Finding a crystal with a target density among crystals of the Cu3Au type

Which of the 16 crystals of the Cu3Au type has a density within 0.70 g/cm³ of 18.06 g/cm³? I calculated the candidates in turn with SCAN, using VASP. The mean atomic mass is already known for all candidates:

```
candidate  mean atomic mass (u)
ZrPd3                    102.62
Ni3Pt                     92.79
Pt3Ge                    164.47
VIr3                     156.90
TiGa3                     64.26
NiMo3                     86.64
MgAg3                     86.98
Ti3Hg                     86.05
K3Sr                      51.23
RhRu3                    101.53
NbIr3                    167.39
TiRh3                     89.15
Cu3Au                     96.90
Ta3Ni                    150.39
Cs3Sr                    121.59
TaIr3                    189.40
```

For crystals of the Cu3Au type, previous results indicate that the mean atomic mass and the density tend to rise together: where the mean atomic mass is higher, the density is mostly higher as well. This informs the order of candidates.

1. The calculation for ZrPd3, the first candidate, gives 10.78 g/cm³.
2. That is too low, so the next candidate should have a higher mean atomic mass: Ta3Ni, at 150.39 u. It gave 15.69 g/cm³.
3. A linear estimate from the last two points places the target near a mean atomic mass of 173.45 u. The closest remaining candidate is NbIr3, at 167.39 u, which yielded 19.42 g/cm³.
4. Draw a straight line through the last two points. It reaches the target at a mean atomic mass of roughly 161.19 u. Pt3Ge, at 164.47 u, is the closest match left. It gives 18.52 g/cm³.

With this result, the crystal sought has been found, after four runs.